**Finding the biaxial strain in the (010) plane that gives RuWO4 (Cmmm) a target in-plane stress**

The goal is the biaxial strain in the (010) plane that brings the in-plane stress of RuWO4 (Cmmm) to -15.3 GPa, within 1.0 GPa. We calculate with PBEsol in GPAW. The data set contains runs at -2, -1, +1 and +2 % only.

Starting at +2 %, the calculation gives 12.2 GPa. The current value is too high, and more stretching needs more tensile stress. The search therefore continues with -1 %, where it finds -7.2 GPa. A straight line through the last two runs reaches the target at about -2.3 %. The nearest available setting is -2 %, which gives -15.4 GPa. The result is close enough to the target, and no further run is needed.